## A target formation energy among crystals that contain zirconium

Calculations with LDA in SIESTA 5.4.2 are made, candidate by candidate, to find which of 14 crystals that contain zirconium reaches a formation energy of -1.5576 eV/atom within 0.1000 eV/atom. The table below lists the mean nearest-neighbour distance of each candidate, taken from earlier calculations.

| candidate | mean nearest-neighbour distance (Å) |
|---|---|
| ZrNb3N4 (C2/m) | 2.162 |
| ZrSnSe2S2 (P3m1) | 2.608 |
| ZrSiGe2 (P3m1) | 2.464 |
| ZrReTe2S2 (P-6m2) | 2.630 |
| ZrTaCN (P3m1) | 2.241 |
| Zr2Se3S (Cm) | 2.594 |
| ZrMoN2 (P-3m1) | 2.199 |
| ZrTaS4 (P-6m2) | 2.497 |
| Zr3HfS4O4 (Cmmm) | 2.215 |
| ZrHfTi2O8 (I-4) | 1.886 |
| ZrTaTeS3 (P3m1) | 2.551 |
| Zr2Si3GeN8 (C2/m) | 1.872 |
| ZrNbO4 (P2_1) | 2.053 |
| ZrHf3N4 (Pm-3m) | 2.240 |

Among crystals that contain zirconium, a larger mean nearest-neighbour distance has mostly gone with a higher formation energy in earlier results. The choice of candidate is guided by this.

The formation energy of ZrSiGe2, taken first, comes out as 0.3472 eV/atom. As the last value lies above the target, ZrHfTi2O8, with a smaller mean nearest-neighbour distance of 1.886 Å, follows. It yields -3.7418 eV/atom. A linear estimate from the last two results places the target at a mean nearest-neighbour distance near 2.195 Å. The closest remaining candidate is ZrMoN2, at 2.199 Å, which yields -1.4712 eV/atom. The crystal sought is thereby found, and no further candidates are examined.